## Screening crystals of four elements for a wanted minimum direct gap

Here the search is over 12 crystals of four elements for a minimum direct gap of 4.01 eV, allowing 0.10 eV. The calculations are done one at a time with WC in GPAW. The atomic positions and cell shapes were taken from a prior r2SCAN relaxation.

Each candidate's mean atomic mass is known beforehand and shown below.

```
candidate	structure	mean atomic mass (u)
Ba2ZrTiO6	Fm-3m	51.0
Ba2HfTiO6	Fm-3m	59.7
AlCuPt2F12	P-1	44.3
Al2Ga3InN6	Cm	38.5
LaYAl2O6	P-3m1	37.8
CsPH2O4	P2_1/m	28.7
Ba2ZnB2O6	R-3m	41.6
Cs2TiI3Br3	R3m	103.8
MgCd6Te6Se	Cm	110.2
ZrTi2Pb3O9	Pmm2	63.5
ZrSnPb2O6	Pmm2	72.0
CsPbI2Br	P4/mmm	134.8
```

Earlier results for crystals of four elements suggest that a higher mean atomic mass usually goes with a smaller minimum direct gap, and we use that to guide the choice.

1. First up is Cs2TiI3Br3, and its minimum direct gap is 0.96 eV.
2. That falls short, so the next candidate is Al2Ga3InN6, with a lower mean atomic mass of 38.5 u. Its result is 1.65 eV.
3. Since the result is too low, I moved to a crystal with a lower mean atomic mass, namely CsPH2O4 (28.7 u), which gives 5.50 eV.
4. A linear estimate based on the last two results points to a mean atomic mass of around 32.5 u. I took LaYAl2O6, whose mean atomic mass of 37.8 u is closest, and got 3.68 eV.

To sum up the four runs: the results and the search rule point to a mean atomic mass somewhere between 28.7 u and 37.8 u for the crystal we want. Looking through the candidates not yet tried, none has a mean atomic mass in that interval. The best result so far remains 3.68 eV, for LaYAl2O6.